# Data for crystals that contain calcium: locating a given shear modulus

The aim is to find which of 11 crystals that contain calcium has a shear modulus of 88 GPa, to within 2 GPa. The shear modulus is calculated with MACE-MPA-0+D3(BJ) in MACE 0.3.16, one candidate at a time. Earlier calculations provide the formation energy of every candidate, as listed in the following table.

```
candidate           formation energy (eV/atom)
CaY4CdSe8 (F-43m)                       -1.717
SrCaHf2O6 (Cmmm)                        -3.608
BaCaSn2O6 (P4/mmm)                      -2.408
CaO (rock salt)                         -3.249
SrCa2O3 (Immm)                          -2.962
Na2CaZrO4 (P1)                          -2.842
Ca2ScBiO6 (R-3)                         -2.679
SrCaZr2O6 (Cmmm)                        -3.440
CaZn3O4 (R-3m)                          -1.872
CaMgO4 (P2_1/c)                         -2.057
CaTi3Pb2O9 (P4mm)                       -2.786
```

Previous work on crystals that contain calcium shows that a higher formation energy usually goes with a lower shear modulus. Within crystals that contain calcium, this serves as a guide when choosing which candidate to calculate. The first calculation, for BaCaSn2O6, yields 84 GPa. That falls short, so the next candidate is Ca2ScBiO6, with a lower formation energy of -2.679 eV/atom. The calculation gives 65 GPa. The result for Ca2ScBiO6 moved away from the target, against the rule of thumb, so formation energy is not all that counts. The search continues. Since the result falls short of the target, CaO is chosen next for its lower formation energy of -3.249 eV/atom. Its value is 79 GPa. This is too low, so the next candidate has a lower formation energy: SrCaZr2O6, with -3.440 eV/atom. It gives 89 GPa. The search ends with SrCaZr2O6, whose value of 89 GPa meets the target of 88 GPa.